We are looking for a crystal among 17 crystals of four elements whose effective hole mass is 2.2 mₑ to within 0.1 mₑ. The effective hole mass is calculated for one candidate after another, using optB88-vdW in SIESTA. Before these calculations, the structures had been relaxed with another method, PBE. The following table gives, for each candidate, the minimum direct gap found in earlier calculations.

```
candidate  structure  minimum direct gap (eV)
ScGa2BN4          Pm                    2.304
BaSrTi2O6        R3m                    2.364
Ga2InBN4          Pm                    1.296
Ca2WMoO8          C2                    3.179
Zn2SiSnO6         R3                    2.305
Zr2HfSiO8       Cmmm                    2.410
WMoPb2O8         I-4                    3.022
ScAlGa2N4        R3m                    1.951
AlGa2BN4          Pm                    2.936
YScGa2N4         R3m                    1.125
AlGaInAs3       Imm2                    0.298
Y2ScInN4          Cm                    1.379
Zr2SiGeO8       Cmmm                    1.125
AlGaInP3        Imm2                    1.419
Si2GeSnO8       Cmmm                    2.025
Al5In2BN8       P3m1                    1.073
Sc2AsPO8       I-4m2                    3.690
```

Our choice was guided by earlier results for crystals of four elements, which show that those with a larger minimum direct gap mostly also have a larger effective hole mass.

The calculation for AlGaInP3, the first candidate, gives 0.2 mₑ. This is too low, so we next take a crystal with a larger minimum direct gap: Ca2WMoO8, whose minimum direct gap is 3.179 eV. It gives 3.4 mₑ. Drawing a straight line through the last two results, we expect the target near a minimum direct gap of 2.519 eV. The closest remaining candidate is Zr2HfSiO8 (2.410 eV), which yields 2.2 mₑ. This crystal fulfils the target of 2.2 mₑ. It is the one we were looking for, found after three runs.